The task is to find the biaxial strain in the (11-20) plane that brings the strain normal to the plane of HgPd5 (P3m1) to -1.518 %, within 0.200 %. Each run is a calculation with SevenNet-0 in SevenNet. Runs are possible at -1, -0.5, +0.5 and +1 %, and at no other setting.

At -1 %, the starting point, the value is 1.627 %.

The current value is too high. We recall that a crystal that is stretched in a plane usually gets thinner across it. This points to -0.5 % as the next setting, and the calculation gives 0.775 %.

A straight line through the last two runs reaches the target at about +0.85 %. The nearest available setting is +1 %. It gives -1.387 %.

The target of -1.518 % is thus met. The search required three runs.